## Finding the pressure that gives MgZnO2 (P3m1) the wanted density

At which pressure does the density of MgZnO2 (P3m1) reach 4.26 g/cm³, within 0.01 g/cm³? We answer this with calculations using vdW-DF-cx in SIESTA. One practical point before we go on: calculations can be done only at 0, 1.5, 3 and 6 GPa.

At 0 GPa, the first calculation gives 4.17 g/cm³.

The current result is too low. We can use what we know, namely that pressure raises the density, to pick 1.5 GPa as the next setting. It gives 4.22 g/cm³.

A linear estimate based on the last two runs points to about 2.7 GPa. At 3 GPa, the nearest available setting, the result is 4.27 g/cm³.

This falls within the tolerance, so the search is finished.